At which biaxial strain in the (0001) plane does the volume per atom of Si7Ge2Sn (R3m) reach 22.126 Å³, within 0.050 Å³? We answer this with PET-MAD-S 1.6 calculations in UPET. Keep in mind that runs are possible only at 0, +0.75, +1.5 and +2.25 %.

The starting run at +0.75 % comes out at 22.216 Å³.

The current value is too high, and since stretching a crystal usually gives it more volume, we choose 0 % for the next run. It yields 21.970 Å³.

Neither 0 % nor +0.75 % comes within the tolerance, although the target of 22.126 Å³ lies between their results. The closest is +0.75 %, with 22.216 Å³. A straight line between the two results reaches 22.126 Å³ at about +0.48 %.